Sought is the biaxial strain in the (001) plane at which Zn6WO8 (Fm-3m) has a mean nearest-neighbour distance of 2.059 Å (within 0.002 Å). Calculations with r2SCAN in the unnamed code are used for this. Runs can be performed at the following settings only: -3, -2, -1 and 0 %.

The search is started at 0 %, where 2.087 Å results. Because stretching a crystal usually moves its atoms apart, a value that is too high indicates on which side the next setting should lie. The setting -1 % was taken and yielded 2.076 Å. About -2.5 % is obtained as a linear estimate from the last two runs. -3 % is the nearest setting available, and 2.052 Å is found there. Linear estimation from the last two runs points to about -2.4 %, so -2 % is used as the nearest setting. This yields 2.064 Å. No available setting gives a result within the tolerance. The target of 2.059 Å lies between the results for the neighbouring settings -3 % and -2 %, but neither result is close enough. The closest is -2 %, with 2.064 Å. A straight line between the two results reaches 2.059 Å at about -2.4 %.